Among 13 crystals of space group R3m that contain germanium, we seek one whose formation energy is −0.2636 eV/atom, within 0.0400 eV/atom. Calculations with PBE in GPAW 26.7.0 check the candidates one at a time. Past calculations have worked out the mean nearest-neighbour distance for each of these crystals. The table below collects them.

| candidate | mean nearest-neighbour distance (Å) |
|---|---|
| SiGe2Sn | 2.493 |
| SnGeSiC | 2.114 |
| Pd5GePb | 2.577 |
| HfGeSnC | 2.278 |
| Si2Ge3C3 | 2.037 |
| SiGePbC | 2.134 |
| Tl2GeI3Cl3 | 2.712 |
| Si3Ge3SnC | 2.207 |
| GeSnTeSe | 2.867 |
| Li2AlGaGe2 | 2.609 |
| ZnGeSeC | 2.139 |
| Li2MgSiGe2 | 2.568 |
| CaSiGe | 2.699 |

The choice follows a trend seen in earlier results for crystals of space group R3m that contain germanium. In these crystals, the formation energy mostly falls as the mean nearest-neighbour distance rises. A larger mean nearest-neighbour distance usually means a lower formation energy. First up is Pd5GePb, with a formation energy of −0.1666 eV/atom. That is too high. So the next crystal should have a larger mean nearest-neighbour distance. We pick Li2AlGaGe2, with 2.609 Å. It gives −0.2786 eV/atom. This crystal is the one that was sought, and the search stops.